The question is which of 16 films with (11-20) faces has an electron affinity of 2.43 eV, within 0.10 eV. It is answered by calculating the electron affinity of the candidates one by one, with HSE06@PBE in GPAW. A different method, PBE, had been used to relax the crystal structures before these calculations were made.

The band gap of each candidate is known from earlier calculations and is listed in the following table.

| candidate | crystal structure | film | band gap (eV) |
|---|---|---|---|
| Al2CS(11-20) | P3m1 | 6.9 Å | 2.410 |
| Li2HfF6(11-20) | P-31m | 10.1 Å | 7.041 |
| AlInAsP(11-20) | R3m | 4.1 Å | 2.631 |
| CdHgSeS(11-20) | – | 8 Å, Se at the surface | 1.761 |
| GaAlP2(11-20) | R3m | 3.9 Å | 2.844 |
| KYS2(11-20) | R-3m | 10.1 Å | 3.218 |
| Mg3Se2S(11-20) | P3m1 | 8.3 Å | 3.761 |
| AlGa2As2P(11-20) | P3m1 | 6.0 Å | 1.030 |
| SnPbO2(11-20) | R3m | 3.8 Å | 2.968 |
| Mg2AsI(11-20) | R3m | 8.9 Å | 2.032 |
| LiHF2(11-20) | R-3m | 6.1 Å | 9.663 |
| Ag2BrCl(11-20) | R-3m | 4.1 Å | 4.112 |
| BaGeF6(11-20) | R-3m | 7.5 Å | 8.081 |
| ZnCd2SeS2(11-20) | P3m1 | 4.1 Å | 3.081 |
| LiTaO3(11-20) | R3c | 7.8 Å | 4.873 |
| KNaCl2(11-20) | R-3m | 10.6 Å | 5.565 |

From earlier results it is known that, for films with (11-20) faces, the electron affinity is mostly smaller when the band gap is larger. This rule, which is limited to films with (11-20) faces, is followed here.

1. The search is started with Mg2AsI(11-20). Its electron affinity comes out as 3.52 eV.
2. The result lies above the target. For this reason LiTaO3(11-20) is taken next, as its band gap is larger (4.873 eV). A value of 3.33 eV is obtained.
3. A larger band gap should bring the value down, so Li2HfF6(11-20) is chosen, with 7.041 eV. Its result is 2.37 eV.

This crystal is therefore the one that was looked for, and the search is complete.